Screening crystals of space group Cmmm for a target maximum zone-centre phonon frequency without LO shift

One candidate at a time, the maximum zone-centre phonon frequency without LO shift is calculated with CHGNet 0.3.0 in the chgnet package until one of 12 crystals of space group Cmmm gives 866.2 cm⁻¹ within 30.0 cm⁻¹.

Mean nearest-neighbour distance of each candidate, from earlier calculations:

| candidate | mean nearest-neighbour distance (Å) |
|---|---|
| TaW | 2.80 |
| HfTi2VO8 | 1.97 |
| TaSbO4 | 2.05 |
| VIrO4 | 1.95 |
| Cr2S3O3 | 2.01 |
| MgCoF4 | 2.02 |
| TiW | 2.73 |
| IrRuO4 | 1.98 |
| GeSnO4 | 1.95 |
| SnPb3S4 | 2.98 |
| HfSiO4 | 1.85 |
| W2SnO8 | 1.97 |

Earlier results for crystals of space group Cmmm show that a larger mean nearest-neighbour distance mostly goes with a lower maximum zone-centre phonon frequency without LO shift. This guides the choice of the next candidate.

The first candidate, SnPb3S4, gives 243.1 cm⁻¹. A smaller mean nearest-neighbour distance should raise the result. Candidate TaSbO4 (2.05 Å) gives 761.2 cm⁻¹. A linear estimate through the last two points gives a mean nearest-neighbour distance of about 1.86 Å. Candidate HfSiO4 (1.85 Å) is nearest and gives 853.6 cm⁻¹. That matches the target within tolerance. The search ends with this crystal.